Here we search 12 crystals of three elements for an entropy at 298 K of 50 J/(K·mol of atoms) within 1 J/(K·mol of atoms). We run PET-OMAD-S calculations in UPET 0.3.1, one candidate after the other.

The mean atomic mass of all candidates is known beforehand and is given in the table.

\begin{tabular}{lrr}
\hline
candidate & structure & mean atomic mass (u) \\
\hline
ZrPdGe & half-Heusler & 90 \\
BaAuSb & P6\_3/mmc & 152 \\
Si3GeC4 & P-43m & 26 \\
Cd4Se3S & P-43m & 90 \\
BaSr3S4 & Pm-3m & 66 \\
KLiTe & P6\_3/mmc & 58 \\
KLiSe & P4/nmm & 42 \\
ZnSnSb2 & I-42d & 107 \\
CsYS2 & R-3m & 71 \\
TiNiSi & half-Heusler & 45 \\
NaSbO3 & R-3 & 39 \\
LiNbO3 & R3c & 30 \\
\hline
\end{tabular}

Earlier results for crystals of three elements suggest a trend: a higher mean atomic mass usually comes with a higher entropy at 298 K. The choice of candidates follows this trend.

Our first calculation is for BaSr3S4, with a result of 36 J/(K·mol of atoms).

That is too low, so we turn to a crystal with a higher mean atomic mass: ZnSnSb2, with 107 u. It gives 43 J/(K·mol of atoms).

The linear estimate gives a mean atomic mass of about 148 u. The nearest candidate left is BaAuSb, whose mean atomic mass is 152 u, and its result is 50 J/(K·mol of atoms).

This crystal meets the target of 50 J/(K·mol of atoms) within the tolerance, so it is the one we were looking for. The search took three runs.